### Biaxial strain in the (0001) plane needed for a target mean nearest-neighbour distance in SiC (P6_3mc)

At which biaxial strain in the (0001) plane does the mean nearest-neighbour distance of SiC (P6_3mc) reach 1.900 Å, within 0.002 Å? Calculations with revPBE in GPAW answer this. The data set covers -2.4, -1.6, -0.8 and 0 % and no other settings.

At −2.4 %, the first run gives 1.871 Å. So far the result is too low. We know that stretching a crystal usually moves its atoms apart. This points to −0.8 %, which gives 1.893 Å. A straight line through the last two runs reaches the target at about −0.29 %. The nearest available setting is 0 %. It gives 1.905 Å. There is no setting within the tolerance. The target, 1.900 Å, lies between the results for −0.8 % and 0 %. No other setting falls between these two. Of the two, 0 % is closer, with 1.905 Å. A linear estimate for the target is about −0.33 %.